The task is to find, among 9 crystals that contain rubidium, a crystal with a formation energy of −1.18 eV/atom, within 0.04 eV/atom. The formation energy is computed for one candidate after another, using PBEsol in CP2K 2026.2.

Before starting, we collect the mean nearest-neighbour distance of each candidate. These results come from earlier calculations and appear in the table below.

```
candidate            mean nearest-neighbour distance (Å)
Cs2Rb2Au7Sn2 (R3m)                                  2.96
Rb3TaO8 (I-42m)                                     1.88
Rb4PdPtCl8 (I4/mmm)                                 2.61
RbK3Se2 (P6/mmm)                                    3.43
RbAgI2 (P-3m1)                                      3.21
CsRbMg2F6 (P4/mmm)                                  2.24
RbAgBr2 (P-3m1)                                     3.03
RbAuTe (P6_3/mmc)                                   3.08
Rb4HCl3 (Imma)                                      3.10
```

For crystals that contain rubidium, earlier results link the mean nearest-neighbour distance to the formation energy. A larger mean nearest-neighbour distance mostly comes with a higher formation energy. The search follows this trend. The first candidate is Cs2Rb2Au7Sn2. Its formation energy comes out as −0.26 eV/atom. We are above the target. We therefore move to a smaller mean nearest-neighbour distance. The candidate CsRbMg2F6 has 2.24 Å and gives −3.19 eV/atom. A straight line through the last two results puts the target at a mean nearest-neighbour distance of about 2.73 Å. Of the remaining crystals, Rb4PdPtCl8 comes nearest, with 2.61 Å. It gives −1.44 eV/atom. Consider the range that the search rule and the earlier results allow. The wanted mean nearest-neighbour distance lies between 2.61 Å and 2.96 Å. We check the untried candidates against this range. None of them falls inside it. The best result remains −1.44 eV/atom, obtained for Rb4PdPtCl8.